Search over biaxial strain in the (001) plane for a wanted volume per atom of SiGe2SnO8 (C2/m)

What biaxial strain in the (001) plane brings the volume per atom of SiGe2SnO8 (C2/m) to 9.60 Å³, within 0.01 Å³? This was settled by calculations with PBEsol, using VASP. Runs can only be carried out at the following settings: -1, -0.5, 0, +0.5 and +1 %.

A first run was made at 0 % and gave 9.64 Å³. It is known that stretching a crystal usually gives it more volume. With the current value too high, the search was therefore moved to -0.5 %, where 9.60 Å³ was found. The target of 9.60 Å³ is met within the tolerance, so no further runs were needed.